Finding the biaxial strain in its plane that gives HfTaSn2S8 (single layer) the wanted work function

Goal: find the biaxial strain in its plane that brings the work function of HfTaSn2S8 (single layer) to 5.67 eV within 0.01 eV, using PBEsol calculations in VASP. Runs are available only at -1.5, -0.75, 0, +0.75 and +1.5 %.

At 0 % the result is 5.71 eV. The result lies above the target. To see which way the value moves, I made a second run at −1.5 %. It comes out at 5.63 eV. A linear estimate from the last two points puts the target near −0.75 %. I ran the closest setting, −0.75 %, and got 5.67 eV. That meets the target within tolerance. I ended the search after three runs.